At which strain along [0001] under uniaxial stress does CdS (wurtzite) attain a band gap of 2.52 eV, within 0.01 eV? DD-r2SCANH calculations in VASP address this. The structures used here come from relaxations with r2SCAN. The accessible settings are limited to 0, +1, +2 and +3 %.

A first calculation at +2 % returns 2.48 eV. Below target after one run, the search continues at +3 %, with a result of 2.43 eV. A straight line through the last two runs reaches the target near +1.2 %. The nearest available setting, +1 %, gives 2.52 eV. Agreement with the target of 2.52 eV is within the tolerance, which concludes the search after three runs.